Using LDA in GPAW 26.7.0, the pressure was adjusted from run to run to bring the mean nearest-neighbour distance of W2SeS3 (P3m1) to 2.402 Å, within 0.001 Å. The available settings are limited to 0, 1.5, 3 and 4.5 GPa.

The search begins at 0 GPa, which yields 2.406 Å. It is known that pressure usually brings the atoms closer together. As the value at this point was too high, 3 GPa was chosen next and returned 2.398 Å. On a straight-line estimate the target falls at about 1.5 GPa, so the next run is at the nearest setting, 1.5 GPa. It gives 2.402 Å. That lies close enough to 2.402 Å, and the search stops after three runs.

For reference, the runs are summarised below in the order in which they were performed.

| pressure (GPa) | mean nearest-neighbour distance (Å) |
|---|---|
| 0 | 2.406 |
| 3 | 2.398 |
| 1.5 | 2.402 |